For Li2S (antifluorite), the biaxial strain in the (111) plane giving a Poisson's ratio of 0.174 (within 0.002) is determined by a series of PBEsol runs in Quantum ESPRESSO 7.5. No settings other than -2.4, -1.2, 0, +1.2 and +2.4 % were considered in the runs.

Starting at 0 %, a value of 0.185 is obtained. With the value too high and only one run available, the direction is unknown. A second run is therefore made at −2.4 %, giving 0.206. A linear estimate from the last two runs places the target at about +1.3 %, so the nearest available setting, +1.2 %, is used. It gives 0.174. With this, the tolerance is satisfied. In total, three runs were made.